The exercise asked which of 9 crystals of space group I-4m2 had a minimum direct gap of 0.248 eV, within 0.040 eV. The minimum direct gap was calculated with PBEsol in VASP, one candidate at a time. Each candidate's mean nearest-neighbour distance had been calculated earlier. The values were as follows.

```
candidate  mean nearest-neighbour distance (Å)
LiZnAgS2                                 2.498
MgZn2Se2S                                2.414
BaCaCu4O4                                1.950
Al5In2N7                                 1.940
TiSiO4                                   1.799
Al2In3Sb5                                2.748
CaLiAgS2                                 2.727
AlB2PN2                                  1.766
Si4GeC5                                  1.899
```

Among crystals of space group I-4m2, earlier results showed that the minimum direct gap was mostly smaller where the mean nearest-neighbour distance was larger. The search followed this trend.

The first candidate was Si4GeC5, whose minimum direct gap came out as 1.449 eV. The last value exceeded the target, so CaLiAgS2, with its larger mean nearest-neighbour distance of 2.727 Å, was calculated next, giving 1.023 eV. Being too high, the result led to the choice of Al2In3Sb5, a crystal with a larger mean nearest-neighbour distance of 2.748 Å, which yielded 0.265 eV. With 0.265 eV, Al2In3Sb5 met the target of 0.248 eV, after three runs.